**The strain along [010] under uniaxial stress needed for a given uniaxial stress of BaZr2PbO6 (Pmm2)**

The question here is at which strain along [010] under uniaxial stress the uniaxial stress of BaZr2PbO6 (Pmm2) reaches 2.0 GPa, within 0.2 GPa. Calculations with SevenNet-0 in SevenNet 0.13.0 answer it. Since the calculations can only be done at -1, -0.5, +0.5 and +1 %, the question really comes down to which of these settings gets closest.

I started at +0.5 %, which gives 1.0 GPa. The current result is too low, and more stretching needs more tensile stress. Putting those two together, the next setting to try was +1 %. It gave 1.9 GPa. This result is within the tolerance, which ends the search.